There are 15 candidates, all of them point defects in crystals that contain nitrogen. We want one with a change in volume per atom of 6.72 %, accurate to 0.40 %. The calculations use TPSS, run in VASP. For each candidate, the distance to the site's neighbours is known from earlier work. We list them here.

```
candidate,crystal structure,defect,mean distance to neighbours (Å)
Ga2InN3,P6_3mc,"As-doped, cell of 36 atoms",2.42
InBSbN,P3m1,"Be-doped, cell of 36 atoms",1.63
TaNbN2,P-6m2,25% V,2.17
Ta2Nb4CN2,C2,25% Pb,2.56
Al2GaP2N,P3m1,"Hg-doped, cell of 24 atoms",2.48
HfTi4N5,I4/m,25% Zr,2.20
Zr2InN,P6_3/mmc,25% P,2.51
Ti4CN,I-4m2,"O-doped, cell of 30 atoms",2.11
Ta3Mo3N4,P4mm,25% P,2.62
NbN,WC type,"25% Sn, +0.75% biaxial strain in the (0001) plane",2.34
Ti4C3N,R-3m,"Cl-doped, cell of 32 atoms",2.38
ZrHfN2,P-6m2,25% C,2.28
Hf2Ti2CN,Pm,12.5% V,2.11
MoN,P6_3mc,12.5% Sn,2.30
Hf7TiC4N4,Pmm2,"W-doped, cell of 32 atoms",2.26
```

Earlier results give us a guide for point defects in crystals that contain nitrogen. The distance to the site's neighbours and the change in volume per atom mostly rise together in them. So a larger distance to the site's neighbours points to a larger change in volume per atom. We start with Hg-doped Al2GaP2N. The calculation gives 2.10 %. The result falls short of the target. The next candidate should have a larger distance to the site's neighbours. We take Ta3Mo3N4 with 25% P, whose distance to the site's neighbours is 2.62 Å, and obtain 10.67 %. A linear estimate from the last two results suggests a distance to the site's neighbours of about 2.56 Å. Among those left, Ta2Nb4CN2 with 25% Pb is nearest, at 2.56 Å. Its result is 6.82 %. The tolerance is met. We have found the crystal after three runs.